The aim is a band gap of 1.22 eV for SnS2 (CdI2 type), within 0.01 eV. The number of layers required is searched for with PBE+D3 in CP2K. No settings other than 1, 2, 3 and 4 layers were considered in the runs.

A first run at 2 layers gives 1.40 eV. The value exceeds the target, but the direction of change cannot be told from a single run. A further run at 1 layer gives 1.51 eV. The last step went the wrong way, so 3 layers, on the other side, is tried next. It gives 1.31 eV. The last step went the right way but not far enough, so 4 layers, further on, is tried next. It gives 1.22 eV. With this, the tolerance is satisfied. In total, four runs were made.